The task is to find the pressure at which CsRbPtCl6 (F-43m) has a volume per atom of 26.0 Å³, to within 0.4 Å³. Calculations with PBE, run in VASP, are used for this. Only the settings 0, 1.5, 3, 4.5 and 6 GPa can be computed.

Starting at 0 GPa, the calculation gives 31.3 Å³. Result so far: too high. Physical basis for the next step: pressure lowers the volume per atom. Next setting: 3 GPa, giving 26.2 Å³. This agrees with the target of 26.0 Å³ to within the tolerance, which ends the search after two runs.